## Crystals of space group Imm2 screened for a given Young's modulus

A Young's modulus of 100 GPa, within 8 GPa, is looked for among 10 crystals of space group Imm2. Candidates are calculated singly with PBEsol in the unnamed plane-wave code. The volume per atom of each candidate, known from earlier calculations, is listed in the table below.

```
candidate   volume per atom (Å³)
SrHf2PbO6                 13.642
Ga3Sb2P                   25.411
In5As2P3                  26.462
Ta2NbWO8                  11.514
Cd4HgTe4Se                32.991
YSc2In2N5                 12.350
Ga3As2P                   21.760
Ga2InSb3                  30.463
MgZn4S3O2                 16.126
Ga3Bi2P                   27.268
```

Earlier results for crystals of space group Imm2 show that those with a larger volume per atom mostly have a lower Young's modulus. This was used to guide the choice of candidates. A first calculation for MgZn4S3O2 yields 91 GPa. With the result below the target, YSc2In2N5 is calculated next, as its volume per atom of 12.350 Å³ is smaller. This yields 281 GPa. Following a straight line through the last two results, a volume per atom of about 15.947 Å³ should fit. SrHf2PbO6, with 13.642 Å³, is the nearest remaining and gives 208 GPa. Search outcome: no match. According to the guiding rule and the values computed so far, the wanted crystal should have a volume per atom in the range 13.642 Å³ to 16.126 Å³. No candidate left untested falls within this range. The closest value, 91 GPa, was given by MgZn4S3O2.